### Screening crystals that contain indium for a wanted minimum direct gap

The task is to find, among 9 crystals that contain indium, a crystal with a minimum direct gap of 2.1 eV, to within 0.1 eV, calculating one candidate at a time with HSE06 in PySCF 2.15.1. All crystal structures had been relaxed with r2SCAN+D3(BJ) before these calculations were run. Each candidate's mean atomic mass is already available, as listed here:

| candidate | structure | mean atomic mass (u) |
|---|---|---|
| Ga3InSe4 | P3m1 | 80.0 |
| GaIn3Se4 | P3m1 | 91.3 |
| In2Se2S | P-3m1 | 83.9 |
| Ga3InTe4 | P3m1 | 104.3 |
| GaIn3S4 | P3m1 | 67.8 |
| InCuI4 | C2/m | 114.3 |
| GaIn3Te4 | P3m1 | 115.6 |
| Ga3InS4 | P3m1 | 56.5 |
| GaIn3Se3S | P3m1 | 85.4 |

We lean on earlier results for crystals that contain indium here, which show that those with a higher mean atomic mass mostly have a smaller minimum direct gap.

We start with InCuI4, and its minimum direct gap comes out as 0.8 eV. We're below the target, so we pick Ga3InS4, whose mean atomic mass of 56.5 u is lower. That gives 2.1 eV. That matches the target of 2.1 eV, so this is the crystal the search was after.